Finding the wanted mean nearest-neighbour distance among crystals of four elements

The task is to find, among 11 crystals of four elements, a crystal with a mean nearest-neighbour distance of 3.080 Å, to within 0.020 Å. Each candidate is calculated separately with PBEsol in SIESTA. Below, the candidates are listed with their known mean atomic mass.

```
candidate    structure  mean atomic mass (u)
Li5HfAs2N       P4/mmm                  41.9
SnPb3Te2Se2       C2/m                 144.2
LaFe2BiO6          R32                  55.6
AlIn2As2N         P3m1                  70.1
Mg2Cd3SeS4         R3m                  59.3
NaNb4O5F        P4/mmm                  44.9
Hf2NiPtSi4          Pm                  90.4
CoNiPt2Ge4          Pm                  99.8
CsGaSeO           Pmm2                  74.4
Hf2TiSnO8         Immm                  54.3
WMoSi2Ge2           Cm                  80.2
```

Earlier results for crystals of four elements show that those with a higher mean atomic mass mostly have a larger mean nearest-neighbour distance. This guides the choice of the next candidate.

1. We start with Hf2TiSnO8 and obtain a mean nearest-neighbour distance of 2.012 Å.
2. The value is too low. SnPb3Te2Se2, with a higher mean atomic mass of 144.2 u, comes next and gives 3.084 Å.

This crystal is the one that was looked for, and the search ends.